# Finding the share of S replaced by Se at which Li2S (antifluorite) reaches a given maximum zone-centre vibration frequency

In this exercise we look for the share of S replaced by Se at which Li2S (antifluorite) has a maximum zone-centre vibration frequency of 483.5 cm⁻¹, within 2.0 cm⁻¹. The calculations are done with PBE in VASP 6.6.1. In this exercise the calculations can be carried out only at the settings 0, 25, 50, 75 and 100 %, so the answer must be chosen from among these values.

A first calculation at 100 % yields 451.1 cm⁻¹.

With the first setting taken from one end of the range, the value it gives is too low, and so the search can only continue in one direction. Moving on to 50 %, we obtain 482.9 cm⁻¹. This is within the tolerance of the target, so the search ends here.